### Strain along [100] under uniaxial stress as a means to set the density of MgZnO2 (P4/mmm)

This search seeks the strain along [100] under uniaxial stress at which the density of MgZnO2 (P4/mmm) equals 5.264 g/cm³ within 0.004 g/cm³, computed with PET-OMAD-S in UPET. The accessible settings are restricted to -1, 0, +1 and +2 %.

A first calculation at 0 % yields 5.290 g/cm³.

The result so far is too high. Given that stretching a crystal usually lowers its density, +2 % is run next and yields 5.233 g/cm³.

The last two results, joined by a straight line, meet the target near +0.9 %. At +1 %, the closest available setting, the value is 5.262 g/cm³.

This is within tolerance of the target, and no further runs are needed.